## Which crystal to pick among crystals of space group Pmm2 for a target formation energy

Among 9 crystals of space group Pmm2, the task is to find one with a formation energy of -0.63 eV/atom, within 0.09 eV/atom. Candidates were run with PBEsol in VASP, one by one.

The mean nearest-neighbour distance of each candidate is known from earlier calculations and listed below.

```
candidate  mean nearest-neighbour distance (Å)
MgHgTeSe                                 2.662
In4SbAsP2                                2.608
HfCrN2                                   2.106
ScHf2AuO6                                2.011
Zn3AsP                                   2.451
Cd3HgTe3S                                2.674
HfTi3Si8                                 2.504
InAgAu2                                  2.871
K2CaTiO4                                 2.176
```

Within crystals of space group Pmm2, the mean nearest-neighbour distance and the formation energy have mostly risen together in earlier results: a larger mean nearest-neighbour distance, a higher formation energy. That helps decide where to look.

A first calculation for Cd3HgTe3S yields a formation energy of -0.33 eV/atom. The result lies above the target. We therefore moved to a smaller mean nearest-neighbour distance and tried MgHgTeSe (2.662 Å), which gives -0.57 eV/atom. This crystal meets the target of -0.63 eV/atom and is the one we wanted. The search took two runs.